The question is which of 14 crystals of three elements reaches a Young's modulus of 38 GPa, within 5 GPa. Candidates are calculated one after another using SevenNet-0+D3(BJ) in SevenNet.

Earlier calculations give the mean nearest-neighbour distance of every candidate:

| candidate | structure | mean nearest-neighbour distance (Å) |
|---|---|---|
| Bi3SbSe6 | R3m | 2.884 |
| MgNb2O6 | P2/c | 1.904 |
| CdTiO3 | R3c | 1.946 |
| CsNaF2 | R-3m | 2.595 |
| Sc6GaN7 | Immm | 2.196 |
| In8As3P5 | Pm | 2.558 |
| ZrSeS | P3m1 | 2.607 |
| Ge3CO8 | C2 | 1.611 |
| In2CdO4 | spinel | 2.206 |
| Zr3HfS8 | P-43m | 2.571 |
| Cd2HgF6 | C2/m | 2.357 |
| KTaO3 | Cmmm | 2.146 |
| ZrHfO4 | I-4m2 | 2.076 |
| BaLiCl3 | cubic perovskite | 2.632 |

Guide for the choice: in earlier results for crystals of three elements, mean nearest-neighbour distance and Young's modulus mostly move in opposite directions, a larger mean nearest-neighbour distance with a lower Young's modulus.

A first calculation for MgNb2O6 gives 118 GPa. Since the value is too high, In2CdO4 is tried next for its larger mean nearest-neighbour distance of 2.206 Å. It gives 106 GPa. That is too high, so the next candidate should have a larger mean nearest-neighbour distance: In8As3P5, with 2.558 Å, which gives 62 GPa. Following a straight line through the last two results, a mean nearest-neighbour distance of about 2.750 Å should fit. BaLiCl3, with 2.632 Å, is the nearest remaining and gives 49 GPa. The value lies above the target. A larger mean nearest-neighbour distance is called for, and Bi3SbSe6, at 2.884 Å, gives 41 GPa. Found after five runs: this crystal is within the tolerance of the target value.